# Tuning the lattice parameter a of GaAlN2 (Cm) by share of Ga replaced by In

Using the unnamed code with PBE, runs at several values of the share of Ga replaced by In are made until the lattice parameter a of GaAlN2 (Cm) is within 0.020 Å of 5.810 Å. Runs are available only at the following settings: 0, 33.3, 66.7 and 100 %.

The first calculation is done at 33.3 % and comes out at 5.596 Å. That is too low. One run does not show which way to go, so a second run follows at 0 %. It gives 5.494 Å.

The result got further from the target, so the next try is at 100 %, on the other side, with a result of 5.807 Å. That falls within the tolerance, which completes the search in three runs.